# TiO2 (I4_1/amd): adjusting biaxial strain in the (001) plane to reach a set mean nearest-neighbour distance

Task: find the biaxial strain in the (001) plane at which the mean nearest-neighbour distance of TiO2 (I4_1/amd) reaches 1.9547 Å, within 0.0030 Å. Calculations with Buckingham in LAMMPS answer this. At -1, 0, +1 and +2 % a run is possible, and at no other setting.

At 0 %, the first result is 1.9275 Å. Because stretching a crystal usually moves its atoms apart, a value that is too low calls for a move toward +1 %. There the result is 1.9439 Å.

From the last two runs, a linear estimate gives roughly +1.7 %. +2 % is the nearest setting on offer, and it yields 1.9606 Å. No setting hits the target. +1 % and +2 % are neighbours, and 1.9547 Å lies between their results, but neither result is within the tolerance. Closest is +2 %, with 1.9606 Å. A straight line between the two reaches 1.9547 Å at about +1.6 %.